**Selection of a candidate from crystals of four elements on the basis of effective hole mass**

This section describes a search among 10 crystals of four elements for an effective hole mass of 1.253 mₑ (tolerance 0.070 mₑ). Candidates were calculated sequentially with rSCAN in VASP. The structures employed here were taken from earlier relaxations performed with r2SCAN.

The following table lists, for each candidate, the minimum direct gap established in earlier calculations.

```
candidate	structure	minimum direct gap (eV)
BaTiAl2O6	P4/mmm	1.010
LaTaPb2O6	Fm-3m	2.064
AlGaIn6Se8	Amm2	0.693
Mg5Hg3SeS7	P3m1	0.946
BaHfAl2O6	P4/mmm	2.978
Ga2In2AsP3	R3m	0.617
Al2Ga2SbP3	Pm	0.895
Ga2BAs2P	Imm2	0.897
AlGa2As2P	Imm2	1.789
Zn3TeSeS	Imm2	1.584
```

Earlier results for crystals of four elements show that those with a larger minimum direct gap mostly have a larger effective hole mass, and this trend was used to guide the choice of candidates. The calculation for Ga2BAs2P, the first candidate, gives 0.188 mₑ. Being below the target, this result points to a larger minimum direct gap. LaTaPb2O6, with 2.064 eV, was therefore calculated next and gives 0.551 mₑ. The result is under the target, so we moved to BaHfAl2O6, a crystal with a larger minimum direct gap (2.978 eV). Its value is 2.027 mₑ. Although the rule guiding the search, combined with the results of three runs, indicates that the desired crystal should have a minimum direct gap of between 2.064 eV and 2.978 eV, none of the candidates still to be tried lies in that range, and the search therefore ends here. The value closest to the target of 1.253 mₑ was 0.551 mₑ, for LaTaPb2O6.